Locating the pressure at which Hf3Nb2N5 (R-3m) attains a given volume per atom

To establish the pressure that gives Hf3Nb2N5 (R-3m) a volume per atom of 10.733 Å³ (tolerance 0.020 Å³), a series of LDA calculations was performed with SIESTA. Runs are available at 0, 3, 6 and 12 GPa and at no other settings.

An initial calculation at 0 GPa returned 10.841 Å³. It is known that pressure lowers the volume per atom. With the current value too high, the search moved to 3 GPa, where the result was 10.743 Å³. The search therefore converged at 3 GPa, with 10.743 Å³, after two runs.